Which of these 13 crystals of space group Pna2_1 has a band gap of 3.920 eV, within 0.200 eV? The band gap is calculated with PBE in VASP 6.6.1, one candidate at a time.

Earlier calculations have already provided the mean nearest-neighbour distance for all candidates. They are:

```
candidate,mean nearest-neighbour distance (Å)
MgSiN2,1.836
SnO2,1.967
MgSiP2,2.325
LaTiTaO6,1.986
BeSiN2,1.754
NaAlO2,1.918
GaInN2,2.020
CdAs2,2.518
Li3CuF6,1.920
LiInS2,2.464
GaCuO2,1.900
Al2O3,1.814
CdP2,2.315
```

For crystals of space group Pna2_1, earlier results point to a rule: a larger mean nearest-neighbour distance usually means a smaller band gap. That guides the choice of candidates. The first candidate is SnO2, with a band gap of 2.152 eV. Since that is too low, we pick BeSiN2, whose mean nearest-neighbour distance is smaller at 1.754 Å. Its result is 5.144 eV. Drawing a straight line through the last two points, the target should sit near a mean nearest-neighbour distance of 1.841 Å. MgSiN2 is nearest among those left, with 1.836 Å, and comes out at 3.993 eV. So this is the crystal we were looking for.